The task: find the share of Sn replaced by Pb that gives Sn3O4 (P2_1/c) a lattice parameter b of 5.2614 Å, within 0.0030 Å. We use rev-vdW-DF2 in VASP. The available runs use 0, 16.7, 66.7, 83.3 and 100 %, and nothing lies in between.

At 0 %, the first calculation yields 4.9164 Å. The search starts at the end of the available range, but the value there is too low. As a result, every remaining candidate lies on one side, and 66.7 % comes next. It yields 5.1476 Å. A linear estimate gives about 100 %. Since 100 % is the nearest available setting, we run it and get 5.2698 Å. The target lies between the results at 66.7 % and 100 %, so the next run is at 83.3 %, between them. It gives 5.2614 Å. The result falls within the tolerance, which completes the search.